We search 9 crystals that contain zinc for a band gap of 4.037 eV within 0.100 eV, running v2-sregTM in VASP 6.6.1 for one candidate after another. Structure relaxation was done earlier, with r2SCAN.

The mean atomic mass is available for each candidate beforehand:

```
candidate   structure  mean atomic mass (u)
V2Zn5In          C222                  68.0
Mg3ZnSi2O8       R-3m                  23.0
ZnIn2SnO6          R3                  51.0
Mg3ZnGe2O8       R-3m                  29.4
ZrZnCu2Se4      I-42m                  74.9
Cu2ZnSnS4        Ama2                  54.9
V2Zn5Al          C222                  57.0
Mg3ZnSn2O8       R-3m                  36.0
Zn2TeSe          P3m1                  84.3
```

The choice of candidate follows a trend seen in earlier results for crystals that contain zinc: a higher mean atomic mass mostly comes with a smaller band gap.

We start with Mg3ZnGe2O8. Its band gap comes out as 2.735 eV. Too low. The next candidate, Mg3ZnSi2O8, has a lower mean atomic mass of 23.0 u and gives 4.008 eV. It is the crystal that was looked for, found after two runs.